### Looking through crystals that contain carbon for the right bulk modulus

Target: a bulk modulus of 122 GPa, within 9 GPa, among 11 crystals that contain carbon. Each candidate is calculated separately with PBEsol in SIESTA.

We already have the formation energy for all candidates from earlier calculations:

| candidate | formation energy (eV/atom) |
|---|---|
| ZrNbC2 (P4/mmm) | −0.8244 |
| Ge3C (P-4m2) | 0.5491 |
| SiC (zinc blende) | −0.2596 |
| TiSiC2 (R3m) | −0.0890 |
| La3InC (Pm-3m) | −0.3162 |
| In2CO (P-6m2) | −0.0942 |
| Ga2CS (P3m1) | −0.0811 |
| HfNbCN (P-6m2) | −1.1073 |
| La3AlC (Pm-3m) | −0.1684 |
| TaNb3C4 (Pm-3m) | −0.6777 |
| Hf3MoC4 (Pm-3m) | −0.7549 |

Past results on crystals that contain carbon point one way. A higher formation energy usually comes with a lower bulk modulus, and that helps decide what to try.

Candidate 1 is SiC, with a bulk modulus of 219 GPa. That's too high, so next is a crystal with a higher formation energy: Ga2CS, at −0.0811 eV/atom. It gives 91 GPa. The last two results, joined by a straight line, point to a formation energy of about −0.1243 eV/atom. Among the candidates left, In2CO is nearest, with −0.0942 eV/atom, and gives 121 GPa. So this crystal is the one, and no further candidates need checking.